For NbWO4 (P2_1/c), we vary the pressure until the volume per atom matches 10.648 Å³ to within 0.010 Å³, calculated with PBE in VASP. No setting other than 0, 2, 4 and 6 GPa can be sampled.

A first calculation at 4 GPa returns 10.570 Å³. The value obtained so far is too low. It is known that pressure lowers the volume per atom, so the search moves to 0 GPa and obtains 10.728 Å³.

A straight line through the last two runs reaches the target at about 2.0 GPa. The nearest available setting, 2 GPa, gives 10.647 Å³. The result is close enough to the target of 10.648 Å³, so no further runs are needed.

For reference, each run is listed below in order of execution.

| pressure (GPa) | volume per atom (Å³) |
|---|---|
| 4 | 10.570 |
| 0 | 10.728 |
| 2 | 10.647 |